# Volume per atom of Na3SbS4 (I-43m) as a function of share of S replaced by Se

The share of S replaced by Se is varied until the calculated volume per atom of Na3SbS4 (I-43m) comes within 0.20 Å³ of 26.37 Å³. All runs use r2SCAN in the unnamed plane-wave code. Calculations can be carried out only at the following settings: 0, 25, 50, 75 and 100 %.

The first run, at 0 %, gives 23.11 Å³. The value from the first run was too low, and that run already used an extreme setting. So the search can only go one way. 25 % comes next and gives 24.04 Å³. The change was in the right direction but insufficient. Continuing to 50 % gives 25.08 Å³.

Drawing a straight line through the two latest results gives about 81 % for the target. The run is made at 75 %, the nearest available setting, and yields 25.76 Å³. A linear estimate from the last two runs places the target near 97 %. The closest available setting is 100 %, which gives 26.35 Å³. This result lies within the tolerance, and the search ended.